### Tuning the electron mean free path at 300 K of Ag (hcp) through the pressure

To find the pressure at which Ag (hcp) attains an electron mean free path at 300 K of 46.18 nm, within 0.30 nm, we performed a series of r2SCAN calculations with the unnamed code. Since runs are possible only at 0, 1.5, 3 and 4.5 GPa, the answer is restricted to these values.

An initial calculation at 1.5 GPa yields 48.11 nm. The value is above the target, but a single point cannot reveal which way to move, so a further calculation at 0 GPa was performed. It gives 46.06 nm. This is close enough to the target of 46.18 nm to fall within the tolerance, which ended the search. Interpolation between the existing runs indicates that exactly 46.18 nm corresponds to a setting of about 0.09 GPa.